The question here is at which pressure the mean nearest-neighbour distance of Ti (hcp) reaches 2.812 Å, within 0.004 Å. Calculations with PBEsol in VASP 6.6.1 are used to answer it. Calculations can be run only at the following settings: 0, 3, 6, 9 and 12 GPa.

We start at 0 GPa, which gives 2.835 Å. So far the result is too high. It is known that pressure usually brings the atoms closer together, and this points to 3 GPa as the next setting. That run gives 2.813 Å. That is within the accepted range of the target, so the search finishes here.